Calculations with PBEsol in Quantum ESPRESSO were run to find the biaxial strain in the (100) plane that brought the Debye temperature of GeO2 (rutile) to 724 K within 1 K. Runs were restricted to 0, +1.5, +3 and +4.5 %.

At +4.5 %, the initial run yielded 692 K. The initial setting was at one end of the range, and the result was too low. All remaining candidates lay on one side of it. The next run used +3 % and gave 710 K. A linear estimate from the last two results put the target at about +1.8 %. The run was made at +1.5 %, the closest setting, and gave 721 K. The change was in the right direction but too small. A run further on, at 0 %, gave 724 K. The tolerance was met, and the search ended here.

A complete log of the runs, in order of execution, follows.

| strain (%) | elastic Debye temperature (K) |
|---|---|
| 4.5 | 692 |
| 3 | 710 |
| 1.5 | 721 |
| 0 | 724 |